The question was which of 11 crystals that contain silicon had a minimum direct gap of 3.21 eV, within 0.20 eV. It was answered by revTPSS calculations in VASP, one candidate after another. The crystal structures had been relaxed with PBEsol before these calculations.

The mean atomic mass of every candidate was already known and is listed below.

\begin{tabular}{lrr}
\hline
candidate & structure & mean atomic mass (u) \\
\hline
SiSn & zinc blende & 73.40 \\
ZrSiO4 & P2 & 30.55 \\
ZrSiO4 & Cmmm & 30.55 \\
SiO2 & P6\_222 & 20.03 \\
Si9Sn & I-4m2 & 37.15 \\
LaScSi2O7 & C2 & 32.00 \\
TiSiO4 & Ima2 & 23.32 \\
HfTi2SiO8 & Pmm2 & 35.86 \\
Si2N2O & Cmc2\_1 & 20.04 \\
SiGeO4 & Cmmm & 27.45 \\
Si3Ge & R3m & 39.22 \\
\hline
\end{tabular}

For crystals that contain silicon, earlier results indicated that the minimum direct gap is mostly smaller where the mean atomic mass is higher. This was used to pick candidates.

The first calculation, for Si2N2O, gave a minimum direct gap of 5.20 eV.

Since the value was too high, HfTi2SiO8 was calculated next, as its mean atomic mass of 35.86 u was higher. The result was 2.19 eV.

The result was below the target, and the next candidate was chosen with a lower mean atomic mass. This was SiGeO4 (27.45 u), which gave 3.28 eV.

This crystal satisfied the target within the tolerance, and no further candidates were checked.